At what biaxial strain in the (001) plane does the in-plane stress of RuSb2 (Pnnm) reach 5.6 GPa, to within 0.7 GPa? This is answered with a series of PET-OMat-S+D3(BJ) calculations in UPET 0.3.1. No intermediate settings are available, as runs are limited to -2, -1, +1 and +2 %.

The search begins with a run at +1 %. The result is 3.2 GPa. At this point the result is too low. It is known that more stretching needs more tensile stress, so the search moves to +2 %, obtaining 6.0 GPa. With this value inside the tolerance, the workflow finishes. By interpolation, the setting giving exactly 5.6 GPa is about +1.86 %.